At which biaxial strain in the (001) plane does the volume per atom of Mo4Te3SeS4 (Pm) reach 20.63 Å³, within 0.03 Å³? PBE+D3(BJ) calculations in VASP 6.6.1 answer this. Calculations are available only at the following settings: -0.5, 0, +0.5 and +1 %.

The search begins at 0 %, with a result of 20.56 Å³.

The value so far is too low. Since stretching a crystal usually gives it more volume, the next run uses +0.5 %, which gives 20.72 Å³. The target of 20.63 Å³ falls between the results for 0 % and +0.5 %, which are neighbours among the available settings. Neither result is within the tolerance, so the search ends without a match. The nearest value, 20.56 Å³, comes from 0 %, and linear interpolation places the target at about +0.22 %.